**The density of states near the Fermi level of HfTa2C3 (Immm) as a function of thickness of a film with (001) faces**

For HfTa2C3 (Immm), the thickness of a film with (001) faces is sought at which the density of states near the Fermi level equals 0.68 states/eV per atom to within 0.02 states/eV per atom. The calculations employ PBE and were run in the unnamed code. Only the settings 4.8, 9.6, 14.4 and 19.2 Å are open to calculation in the present work.

The initial run was made at 19.2 Å and produced 0.28 states/eV per atom. The starting setting was the most extreme one available. Its value fell short of the target. Settings on the far side do not exist, so the search moved the other way. With 9.6 Å, the value is 0.36 states/eV per atom. The last step went in the right direction but not far enough, so the next run was made further on, at 4.8 Å. It gave 0.67 states/eV per atom. The run at 4.8 Å, with 0.67 states/eV per atom, satisfies the target of 0.68 states/eV per atom. In total, three runs were made.